For TiB2 (P6/mmm), runs with PBEsol in VASP search for the pressure that brings the minimum optical phonon frequency to 532 cm⁻¹, within 1 cm⁻¹. At settings other than 0, 2.5, 5 and 7.5 GPa, no runs can be done.

With 0 GPa as the starting point, the value is 526 cm⁻¹. Too low: that was the outcome of the first run, made at the end of the available range. With the search now confined to one side, 5 GPa is tried next and gives 539 cm⁻¹. Following a straight line through the last two runs leads to about 2.3 GPa. At 2.5 GPa, nearest to that, the result is 533 cm⁻¹. This falls within the tolerance, so the search for 532 cm⁻¹ ends with three runs.